Of 9 crystals of three elements, which reaches a volume per atom of 13.5 Å³ (tolerance 0.5 Å³)? Each candidate is calculated in turn with MACE-MPA-0+D3(BJ) in MACE. Known in advance for all candidates: the mean atomic mass.

| candidate | structure | mean atomic mass (u) |
|---|---|---|
| Zn5Ge3O8 | Pm | 42 |
| Al3B5N8 | Amm2 | 15 |
| Sn4Se3S5 | Cm | 73 |
| Ti2N2O | Cmc2_1 | 28 |
| MgGeN2 | R3m | 31 |
| TiSn3Se8 | P-3m1 | 86 |
| B2SbAs | P-4m2 | 55 |
| Ge2N2O | Imm2 | 38 |
| ScAlO3 | R3c | 24 |

The choice of candidate relies on earlier results for crystals of three elements, in which a higher mean atomic mass mostly came with a larger volume per atom.

Run 1: TiSn3Se8. Result 24.8 Å³.

Since the value is above the target, Ge2N2O follows, with its lower mean atomic mass of 38 u. It gives 13.7 Å³.

This crystal meets the target within tolerance, found after two runs. End of search.